# Which of the crystals that contain arsenic has the maximum zone-centre phonon frequency without LO shift we are after

To find which of 12 crystals that contain arsenic reaches a maximum zone-centre phonon frequency without LO shift of 324.8 cm⁻¹ (within 10.0 cm⁻¹), I calculated candidates one after the other using PET-OMAD-S in UPET.

Each candidate's mean atomic mass was known in advance:

| candidate | structure | mean atomic mass (u) |
|---|---|---|
| LiMg4As3 | P-6m2 | 41.12 |
| GaIn3Sb3As | Pmm2 | 106.80 |
| Mg6AsP3 | R-3m | 31.37 |
| NiAsS | P2_13 | 55.23 |
| Ga7Sb4As3 | R3m | 85.70 |
| In3SbAsP | Cm | 95.35 |
| TiWAsP | Imm2 | 84.40 |
| Ga2InBi2As | Cm | 124.52 |
| KGaCuAs2 | P-4m2 | 64.44 |
| GaB2SbAs2 | P3m1 | 60.49 |
| CuAgAs2S2 | Pmc2_1 | 64.23 |
| SrZnAsF | P4/nmm | 61.73 |

For crystals that contain arsenic, previous results suggest that the mean atomic mass and the maximum zone-centre phonon frequency without LO shift mostly move in opposite directions. Candidates with a higher mean atomic mass should therefore have a lower maximum zone-centre phonon frequency without LO shift, and I chose on that basis.

The first candidate was In3SbAsP, and its maximum zone-centre phonon frequency without LO shift came out as 302.6 cm⁻¹. That is too low, so the next candidate needed a lower mean atomic mass: Ga7Sb4As3, with 85.70 u. It gave 248.3 cm⁻¹. That moved away from the target. So for Ga7Sb4As3 the mean atomic mass alone doesn't decide it. Since the result was too low, I moved to a crystal with a lower mean atomic mass, KGaCuAs2 (64.44 u), and got 242.2 cm⁻¹. With KGaCuAs2, the value went the wrong way despite the rule of thumb. The mean atomic mass evidently isn't the whole story. To bring the value up, I chose LiMg4As3, with a lower mean atomic mass of 41.12 u, and it gave 494.0 cm⁻¹. The last two results, joined by a straight line, point to a mean atomic mass of about 56.79 u. Among those left, NiAsS is closest with 55.23 u. Its result was 325.1 cm⁻¹. That puts it within the tolerance, so I stopped the search with this crystal.